### Control of mean nearest-neighbour distance in ZrMoC2 (R-3m) by strain along [0001] under uniaxial stress

We seek the strain along [0001] under uniaxial stress for which the calculated mean nearest-neighbour distance of ZrMoC2 (R-3m) equals 2.2265 Å within 0.0006 Å. All runs use PBE in VASP 6.6.1. The setting can take only the values -3.6, -2.4, -1.2 and 0 %, and each run uses one of these.

A first calculation at -2.4 % gives 2.2300 Å. The value so far is too high. Since stretching a crystal usually moves its atoms apart, the next setting is -3.6 %, which gives 2.2266 Å. This is within the tolerance, so the search ends.